Searching crystals of space group P222_1 that contain sulfur for a target lattice parameter a

Using MACE with MACE-MPA-0, we go through 8 crystals of space group P222_1 that contain sulfur, one at a time, to find a lattice parameter a of 6.00 Å within 0.01 Å.

The candidates and their mean atomic mass, which is known in advance, are as follows.

| candidate | mean atomic mass (u) |
|---|---|
| ScInAu2S4 | 85.24 |
| GeSnS4 | 53.26 |
| MgZnCd2S4 | 55.34 |
| VCrS4 | 38.53 |
| Li2ScInS4 | 37.74 |
| Sc2CuAgS4 | 48.70 |
| ScInCu2S4 | 51.89 |
| ScInAg2S4 | 62.97 |

Earlier results for crystals of space group P222_1 that contain sulfur show that those with a higher mean atomic mass mostly have a larger lattice parameter a. We use this to guide the choice.

1. The first candidate is GeSnS4, with a lattice parameter a of 5.83 Å.
2. We need to go up, so we try a higher mean atomic mass: ScInAg2S4 at 62.97 u, which gives 6.00 Å.

This crystal is the one we were looking for, and the search stops here.